In this example, runs with PBEsol in VASP are made at different settings of pressure until the minimum direct gap of K2TeCl6 (Fm-3m) lies within 0.009 eV of 2.553 eV. Calculations are available only at the following settings: 0, 1, 2 and 4 GPa.

Starting at 0 GPa, the calculation gives 2.669 eV.

An extreme setting was used first, and the value it produced is above the target. Because no setting lies further out, the search proceeds inward to 2 GPa, which gives 2.549 eV.

Since this value is within the tolerance, no further run is needed. In total, the search took two runs.

Interpolation between the calculated points puts exactly 2.553 eV near 1.93 GPa.